**Looking for the right mean nearest-neighbour distance among crystals that contain yttrium**

We're looking among 11 crystals that contain yttrium for one with a mean nearest-neighbour distance of 2.243 Å, to within 0.060 Å. We work through them one by one, using WC in Quantum ESPRESSO. For guidance, this is the known mean atomic mass of each candidate:

```json
[
  {"candidate": "Y3ZrN4", "structure": "Cmmm", "mean atomic mass (u)": 51.75},
  {"candidate": "YTe", "structure": "rock salt", "mean atomic mass (u)": 108.25},
  {"candidate": "YNi2B2C", "structure": "I4/mmm", "mean atomic mass (u)": 39.99},
  {"candidate": "YSn3", "structure": "Cu3Au type", "mean atomic mass (u)": 111.26},
  {"candidate": "YNiC2", "structure": "Amm2", "mean atomic mass (u)": 42.91},
  {"candidate": "YPb3", "structure": "Cu3Au type", "mean atomic mass (u)": 177.63},
  {"candidate": "Y3HfN4", "structure": "Cmmm", "mean atomic mass (u)": 62.65},
  {"candidate": "YAl2Si2", "structure": "P-3m1", "mean atomic mass (u)": 39.81},
  {"candidate": "Y3TiN4", "structure": "Cmmm", "mean atomic mass (u)": 46.33},
  {"candidate": "Y2PN", "structure": "P4/mmm", "mean atomic mass (u)": 55.70},
  {"candidate": "YAg3", "structure": "Fm-3m", "mean atomic mass (u)": 103.13}
]
```

Earlier results for crystals that contain yttrium show that those with a higher mean atomic mass mostly have a larger mean nearest-neighbour distance. We can use that to guide the choice.

Starting with Y3ZrN4, the result is 2.347 Å.

The value being too high, the search turns to Y3TiN4, which has a lower mean atomic mass (46.33 u). Its calculated value is 2.284 Å.

That's on target: Y3TiN4 gives 2.284 Å, and it took two runs in total.